For BN (P-6m2), the biaxial strain in the (0001) plane is sought at which the maximum zone-centre phonon frequency without LO shift equals 1206.3 cm⁻¹ to within 10.0 cm⁻¹. The calculations employ r2SCAN+rVV10 and were run in VASP. Runs are possible at 0, +1.5, +3 and +4.5 % and at no other settings.

The initial run was made at 0 % and produced 1367.0 cm⁻¹. The first run used the setting at one end of the range, and its value came out too high. That leaves only the settings on one side, so +1.5 % is tried next. It gives 1285.6 cm⁻¹. A linear estimate from the last two results places the target at about +3.0 %. The run was made at +3 %, the closest setting available, and yielded 1207.6 cm⁻¹. The search is therefore complete, having required three runs in total.